This search covered 9 films with (11-20) faces and sought an ionisation energy of 5.624 eV, within 0.090 eV. Each candidate was calculated individually with PBE using CP2K 2026.2. Structural relaxation had been performed beforehand with r2SCAN.

The band gap of each candidate, known from earlier calculations, is listed below.

```
candidate          crystal structure    film  band gap (eV)
HgSe(11-20)                 wurtzite   6.6 Å            1.2
GaInSb2(11-20)                   R3m   6.8 Å            0.2
GaIn2Sb2As(11-20)               P3m1   4.4 Å            1.2
MgSiN2(11-20)                   R-3m   4.2 Å            0.4
Cd2HgTeS2(11-20)                P3m1   4.3 Å            2.0
Al2O3(11-20)                     R3m   7.5 Å            3.3
Rb2PdC2(11-20)                 P-3m1  10.7 Å            1.0
LaYO3(11-20)                   P-3m1   7.5 Å            2.8
LuGaO3(11-20)                    R3c   5.4 Å            2.7
```

The selection relied on a trend observed earlier for films with (11-20) faces: where the band gap was larger, the ionisation energy was mostly higher as well. We began with Al2O3(11-20), which gave 6.563 eV. The result exceeded the target, so a candidate with a smaller band gap was calculated next. For LuGaO3(11-20), with 2.7 eV, the result was 6.331 eV. From a straight line through the two latest results, the target was expected near a band gap of 0.9 eV. We therefore calculated Rb2PdC2(11-20), with 1.0 eV, and obtained 2.298 eV. The result fell short of the target, so a candidate with a larger band gap was calculated next. For Cd2HgTeS2(11-20), with 2.0 eV, the result was 5.564 eV. This crystal was accordingly the one sought, and no further candidates were examined after four runs.